**Screening crystals that contain zinc by longitudinal speed of sound**

Which of 9 crystals that contain zinc has a longitudinal speed of sound of 4.2 km/s, within 0.1 km/s? The longitudinal speed of sound is calculated with PET-OMat-S in UPET for one candidate at a time. The search can draw on the mean atomic mass of each candidate, already known and given in the table below.

```
candidate              mean atomic mass (u)
ZnSiSb2 (I-42d)                          84
Zn2Cd2Te3Se (Pmm2)                      102
MgZn3O4 (Pm-3m)                          36
TiZn2 (I4/mmm)                           60
ZnNi3Pt2 (C2/m)                         105
BaZn2B2 (I4/mmm)                         58
MgZnSn (half-Heusler)                    69
NbZnNi2 (P4/mmm)                         69
ZnFe6Si (R-3m)                           54
```

Previous results for crystals that contain zinc show mean atomic mass and longitudinal speed of sound mostly moving in opposite directions, those with a higher mean atomic mass having a lower longitudinal speed of sound. This guides the selection.

The first candidate is NbZnNi2, whose longitudinal speed of sound comes out as 5.5 km/s.

Too high a result calls for a higher mean atomic mass. The choice falls on Zn2Cd2Te3Se, whose mean atomic mass is 102 u, and it gives 3.4 km/s.

The last two results, joined by a straight line, point to a mean atomic mass of about 89 u. The next candidate is ZnSiSb2, whose mean atomic mass of 84 u comes closest, and it gives 4.3 km/s.

With this result the search is complete after three runs, and this crystal is the one sought.